This search asks at which biaxial strain in the (001) plane the band gap of LaTaO4 (Cmc2_1) reaches 3.24 eV, within 0.01 eV. LDA calculations in Quantum ESPRESSO 7.5 answer it. Runs exist only at the following settings: 0, +0.5, +1 and +1.5 %.

Starting at 0 %, the calculation gives 3.29 eV. A value that is too high at the outermost setting leaves only one direction open. The search therefore tries +1 % next and obtains 3.18 eV. Drawing a straight line through the last two results, we expect the target at about +0.45 %. The run at +0.5 %, the nearest option, yields 3.24 eV. That matches the target of 3.24 eV within the tolerance, and the search ends after three runs.

The table below lists every run described above, in the order we made them.

```
strain (%),band gap (eV)
0,3.29
1,3.18
0.5,3.24
```